### Tuning the in-plane stress of CdO (rock salt) by biaxial strain in the (001) plane

At what biaxial strain in the (001) plane is the in-plane stress of CdO (rock salt) equal to 3.652 GPa, within 0.400 GPa? rev-vdW-DF2 calculations in VASP give the answer. The search is limited to -2, -1, +1 and +2 %, as runs at other settings are not possible.

First run: -2 %, result -4.717 GPa. So far the result is too low. Because more stretching needs more tensile stress, the search moves to -1 %, which gives -2.102 GPa. A linear estimate from the last two runs puts the target near +1.2 %. The closest setting, +1 %, gives 1.839 GPa. A straight line through the two latest runs points to about +1.9 %. The run at +2 %, closest to it, gives 3.477 GPa. This is within the tolerance of the target, so the search ends.

The table gives every run from this text in the order it was made.

```
strain (%)  in-plane stress (GPa)
-2                         -4.717
-1                         -2.102
1                           1.839
2                           3.477
```